The question here is which thickness of a film with (11-20) faces brings the ionisation energy of CsKPtBr3Cl3 (R3m) to 6.623 eV within 0.006 eV, and we address it with PBE in the unnamed plane-wave code. Runs were possible at 3.7, 7.5, 11.2 and 15 Å and at no other settings, which limits the question to these points.

The search opens with a run at 7.5 Å, which gives 6.606 eV. This is too low, and a single run does not show which way to go, so a second run is made at 3.7 Å. It gives 6.497 eV.

Reversing direction after the last step moved away from the target, a run at 11.2 Å gives 6.621 eV. The result falls within the tolerance, which ends the search after three runs.